### Finding the biaxial strain in the (001) plane at which Sr2MgWO6 (I4/m) reaches a target volume per atom

Calculations with r2SCAN in the unnamed code are used to find the biaxial strain in the (001) plane that brings the volume per atom of Sr2MgWO6 (I4/m) to 12.202 Å³, within 0.020 Å³. Calculations can be done at -1, 0, +1 and +2 % and at no other setting.

At +1 %, the first run gives 12.521 Å³. It is known that stretching a crystal usually gives it more volume. With the current value too high, the search continues at -1 %, which yields 12.216 Å³. This is within the tolerance, and the search ends.